Tuning the Fermi velocity of SrGa2 (P6/mmm) through the strain along [1-100] under uniaxial stress

To find the strain along [1-100] under uniaxial stress at which SrGa2 (P6/mmm) attains a Fermi velocity of 5.68 ×10⁵ m/s, within 0.01 ×10⁵ m/s, we performed a series of PBEsol calculations with CP2K. Since runs are possible only at -0.8, 0, +0.8 and +1.6 %, the answer is restricted to these values.

At -0.8 %, the initial run gives 5.74 ×10⁵ m/s.
With the first run at the edge of the range giving too high a value, the search could continue in one direction only, and the run at +0.8 % then gave 5.57 ×10⁵ m/s.
From a linear estimate through the previous two runs, the target should lie at about -0.24 %. The closest setting that can be used is 0 %, and it gives 5.68 ×10⁵ m/s.
This is close enough to the target of 5.68 ×10⁵ m/s to fall within the tolerance, which ended the search.